For BaWO4 (I4_1/a) I looked for the share of O replaced by Se that gives a distance to the site's neighbours of 2.312 Å, accepting a deviation of up to 0.002 Å. The calculations were done with HSE06 in the unnamed code. For this check, calculations are possible at 0, 3.12, 6.25 and 12.5 % only, and I cannot add intermediate settings.

My first setting was 3.12 %, which gives 2.307 Å. Too low. A single run gives no direction, so I added a run at 12.5 % and got 2.332 Å.

From the last two runs, a linear estimate points to about 5.0 %, so I chose 6.25 % as the nearest available setting. It gives 2.312 Å. That meets the target within tolerance. I ended the search after three runs.